Search over pressure for a target band gap in TiSnO3 (Amm2)

At which pressure does the band gap of TiSnO3 (Amm2) come to 1.00 eV, within 0.01 eV? We answer this with calculations using PBEsol in GPAW. Runs are possible only at 0, 2.5, 5 and 10 GPa, and the search therefore stays within this set.

Starting at 0 GPa, we find 1.16 eV. With the first setting at the edge of the range and its value too high, the search has only one direction to go. It proceeds to 5 GPa, which gives 1.00 eV. This is close enough to the target of 1.00 eV, and the protocol ends after two runs.